Calculations with GFN1-xTB in tblite 0.8.0 are used to determine the share of In replaced by Sb at which the lattice parameter c of AlGa2InP4 (Amm2) equals 3.97 Å, within 0.01 Å. Runs can be performed at 0, 33.3, 66.7 and 100 %, and at no other setting.

The first run, at 100 %, gives 3.92 Å. The first run used the extreme setting at one end of the available range, and its value was already too low. Only settings on one side of it could therefore raise the value, and the next run used 66.7 %, which gave 3.93 Å. The last step went in the right direction but not far enough. The next run, further on at 33.3 %, gives 3.97 Å. The deviation from the target is within the tolerance. The search therefore ends.

Table of all runs, listed in the order in which they were carried out:

\begin{tabular}{lr}
\hline
share replaced (\%) & c (Å) \\
\hline
100 & 3.92 \\
66.7 & 3.93 \\
33.3 & 3.97 \\
\hline
\end{tabular}